## Selecting one of the crystals that contain yttrium by its effective electron mass

I looked for a crystal among 12 crystals that contain yttrium with an effective electron mass of 0.27 mₑ, within 0.01 mₑ, calculating the effective electron mass for one candidate at a time with PBE in FLEUR.

From earlier calculations, I have the following values of minimum direct gap for the candidates.

| candidate | minimum direct gap (eV) |
|---|---|
| YGa4N5 (Immm) | 0.6 |
| Y2Sc3GaN6 (C2/m) | 1.4 |
| YScIn2N4 (Pmm2) | 1.4 |
| YGaN2 (R-3m) | 1.7 |
| LaYAl2O6 (R32) | 4.6 |
| YScAlN3 (P3m1) | 1.5 |
| YScInN3 (P3m1) | 2.0 |
| YGaO3 (P3m1) | 1.2 |
| YScGaN3 (P3m1) | 1.8 |
| YIn2N3 (P-3m1) | 0.8 |
| YAl2GaN4 (P3m1) | 2.4 |
| YAl4N5 (Immm) | 1.9 |

Among crystals that contain yttrium, a larger minimum direct gap has mostly gone with a larger effective electron mass in earlier results, and I chose candidates accordingly.

1. For the first candidate, YScAlN3, the calculation gives 0.29 mₑ.
2. Because this is too high, I picked Y2Sc3GaN6 next, with a smaller minimum direct gap (1.4 eV). The calculation yields 0.29 mₑ.
3. The value is above the target. Moving to a smaller minimum direct gap, I calculated YGaO3, whose minimum direct gap is 1.2 eV, and found 0.27 mₑ.

This crystal is therefore the one I was looking for.